## Finding the share of Ta replaced by Hf that gives TaSi3C4 (P3m1) the wanted volume per atom

Here's a search for the share of Ta replaced by Hf at which TaSi3C4 (P3m1) has a volume per atom of 11.81 Å³ (tolerance 0.02 Å³). All runs are PBE, done in VASP. Keep in mind that runs are only possible at 0, 33.3, 66.7 and 100 %, so the answer has to be one of those settings.

First run: 66.7 %, giving 11.70 Å³.

Too low. With only one point it isn't clear which way to move, so I tried 100 % next and got 11.82 Å³.

Good enough, as it's inside the tolerance, and the search ends there.

For exactly 11.81 Å³, interpolation between runs gives a setting of about 97.2 %.